Among 9 crystals of space group P3m1, we want the one whose transverse speed of sound lies within 0.07 km/s of 3.37 km/s. We calculate the transverse speed of sound for one candidate at a time with LDA, using CP2K 2026.2.

The table below gives the known mean atomic mass of each candidate.

```
candidate,mean atomic mass (u)
GaB2SbAs2,60
AlGaSbP,62
LaYS3,65
Al2BiAs,84
GaInN2,53
Hg4TeSe3,146
InBSbN,65
HgZnTe2,130
Ga2AsP,61
```

In earlier results for crystals of space group P3m1, candidates with a higher mean atomic mass mostly showed a lower transverse speed of sound. That trend guides the selection here.

We start with Ga2AsP. It gives 3.21 km/s. To bring the value up toward the target, we try a lower mean atomic mass. GaInN2, at 53 u, gives 3.34 km/s. This crystal falls within the tolerance of the target, so the search ends with it.